Search over biaxial strain in the (001) plane for a wanted strain normal to the plane of Ca2FeClO3 (P4/nmm)

The biaxial strain in the (001) plane at which the strain normal to the plane of Ca2FeClO3 (P4/nmm) reaches -1.021 %, within 0.200 %, was determined by calculations with r2SCAN in VASP. Runs can only be carried out at the following settings: -2, -1, +1 and +2 %.

First, a run at +2 % was made, giving -2.047 %. Because the result so far was too low and a crystal that is stretched in a plane usually gets thinner across it, +1 % was chosen next. It gave -1.137 %. This lies within the tolerance, and the search was stopped after two runs.